Searching crystals that contain bismuth for a crystal with the wanted formation energy

Among 8 crystals that contain bismuth, I look for one with a formation energy of −2.76 eV/atom, within 0.08 eV/atom, calculating one candidate at a time with SevenNet-0 in SevenNet. Here is the mean nearest-neighbour distance for each candidate, as known from earlier calculations.

| candidate | structure | mean nearest-neighbour distance (Å) |
|---|---|---|
| Y4NbBi2SbSe14 | C2/m | 2.77 |
| LaAl2BiO6 | R32 | 2.03 |
| Bi2SeO2 | I4/mmm | 2.54 |
| YPdBi | half-Heusler | 2.92 |
| BaNaZrBiO6 | F-43m | 2.28 |
| HfPtBi | I4mm | 2.90 |
| Ga3Ge2BiS8 | C222 | 2.47 |
| SrCaRe2Bi4 | P4mm | 3.02 |

Earlier results for crystals that contain bismuth show that those with a larger mean nearest-neighbour distance mostly have a higher formation energy, and I use that to guide the choice.

For Ga3Ge2BiS8, the first candidate, the formation energy comes out at −0.26 eV/atom.

Too high, so I move to a smaller mean nearest-neighbour distance. LaAl2BiO6 has 2.03 Å and comes out at −2.71 eV/atom.

This lies within the tolerance, so the search ends with this crystal after two runs.